## A hunt through crystals of three elements for a target mean nearest-neighbour distance

The search is for one of 14 crystals of three elements with a mean nearest-neighbour distance of 2.79 Å, give or take 0.04 Å. Each candidate is calculated in turn with PBE in VASP. The mean atomic mass of every candidate is already known:

| candidate | structure | mean atomic mass (u) |
|---|---|---|
| CdPtF6 | R-3 | 52.7 |
| La2SeO2 | P-3m1 | 77.8 |
| ZnCd3S4 | Pmm2 | 66.4 |
| TaGaC2 | R3m | 68.7 |
| Li2ClF | P4/mmm | 17.1 |
| B4Sb3N | Pmm2 | 52.8 |
| EuSiN2 | P3m1 | 52.0 |
| Ag3BrCl2 | Immm | 79.1 |
| Li8CoSe6 | P6_3cm | 39.2 |
| InCoF4 | P-43m | 41.6 |
| Zn2SeS | Ima2 | 60.4 |
| ZrHfRu2 | Heusler | 118.0 |
| GaAlN2 | Pmm2 | 31.2 |
| Ga3BAs4 | R3m | 65.0 |

Previous results give us a rule of thumb for crystals of three elements. When their mean atomic mass is higher, their mean nearest-neighbour distance is mostly larger too, and this guides the choice. La2SeO2 goes first, and its mean nearest-neighbour distance comes out at 2.56 Å. That falls short of the target, which points to a higher mean atomic mass. The choice is Ag3BrCl2, with a mean atomic mass of 79.1 u, and it comes out at 2.80 Å. This is the crystal we were looking for.